This brief looks for the biaxial strain in the (0001) plane at which AlNi2SbO6 (R3) has a volume per atom of 10.54 Å³, to within 0.02 Å³. The calculations use PET-OMat-S and are run with UPET. For reference, the available settings are -1, 0, +1 and +2 %, and no others.

We begin at 0 %, which gives 10.27 Å³. The current value is too low. From physics, stretching a crystal usually gives it more volume, so the search steps to +1 %. This gives 10.40 Å³.

From the last two runs, a linear estimate gives roughly +2.1 %. The next run is at +2 %, the nearest available setting, with a result of 10.53 Å³. This lies within the tolerance, so the search ends after three runs.

For reference, the runs above are collected below in the order they were made.

```
strain (%),volume per atom (Å³)
0,10.27
1,10.40
2,10.53
```